Biaxial strain in the (0001) plane as a control on the minimum optical phonon frequency of SnSe2 (CdI2 type)

The task: find the biaxial strain in the (0001) plane at which SnSe2 (CdI2 type) has a minimum optical phonon frequency of 116 cm⁻¹, within 1 cm⁻¹. We calculate with PET-OMat-S+D3(BJ) in UPET 0.3.1. We restrict the search to -1, 0, +1 and +2 %, since these are the only settings at which a run is possible.

A first calculation at 0 % gives 119 cm⁻¹.

That is too high, and one run does not show which way to go, so we try -1 %. It gives 116 cm⁻¹. That value lies close enough to the target, 116 cm⁻¹, and we stop after two runs.